Germanium-doped crystals that contain nitrogen screened for substitution energy

We look for a substitution energy of −0.40 eV, within 0.10 eV, among 8 germanium-doped crystals that contain nitrogen. Each candidate gets its own LDA calculation in VASP. For each candidate, the change in volume per atom is known from earlier calculations. The table shows these values.

| candidate | crystal structure | defect | change in volume (%) |
|---|---|---|---|
| GaAlN2 | P3m1 | Ge-doped, cell of 36 atoms | 1.11 |
| Ga3As2N | P3m1 | Ge-doped, cell of 24 atoms | −0.23 |
| AlN | wurtzite | Ge-doped, cell of 36 atoms | 1.56 |
| V3Bi3N8 | Pm | Ge-doped, cell of 28 atoms | −5.57 |
| Ga3AsPN | P3m1 | Ge-doped, cell of 24 atoms | 0.73 |
| ScGaIn4N6 | P3m1 | Ge-doped, cell of 36 atoms | −1.58 |
| B2PN | R3m | Ge-doped, cell of 28 atoms | 0.64 |
| Mg2SiSnN4 | I-4 | Ge-doped, cell of 32 atoms | 1.25 |

For germanium-doped crystals that contain nitrogen, change in volume per atom and substitution energy mostly rise together in earlier results. A larger change in volume per atom thus points to a higher substitution energy. This rule is limited to germanium-doped crystals that contain nitrogen. For the first candidate, Ge-doped Ga3As2N, the substitution energy is 0.92 eV. This is too high. The next candidate should have a smaller change in volume per atom. Ge-doped ScGaIn4N6, at −1.58 %, gives −0.36 eV. Its result meets the target of −0.40 eV. This crystal is the answer.